Among 11 crystals that contain selenium, we look for one with a maximum zone-centre phonon frequency without LO shift of 327.2 cm⁻¹ within 30.0 cm⁻¹. r2SCAN calculations in the unnamed plane-wave code handle one candidate after the other. The table below shows the mean nearest-neighbour distance of each candidate, as found in earlier calculations.

```
candidate    structure  mean nearest-neighbour distance (Å)
ZnGaCuSe3           Cm                                2.403
Zn8Se3S5          P3m1                                2.358
GaCuTeSe        P4/mmm                                2.717
Cd3HgSe4          P3m1                                2.659
Na2H6SeSO10         P1                                1.343
Ge3Se4O2            P1                                2.040
CdHg2Te2Se        P3m1                                2.760
ScCuSe2          I-42d                                2.474
CdSeO4            Cmcm                                1.744
BeCd5Se3S3        P3m1                                2.475
ZnCdSe2          P-4m2                                2.515
```

For crystals that contain selenium, earlier results link a larger mean nearest-neighbour distance to a lower maximum zone-centre phonon frequency without LO shift in most cases, and the choice of the next candidate follows this trend.

1. ScCuSe2 comes first and gives a maximum zone-centre phonon frequency without LO shift of 284.8 cm⁻¹.
2. Since the value is too low, we move to a smaller mean nearest-neighbour distance and calculate Zn8Se3S5 (2.358 Å), which yields 336.9 cm⁻¹.

That matches the target of 327.2 cm⁻¹ within the tolerance, and the search ends after two runs.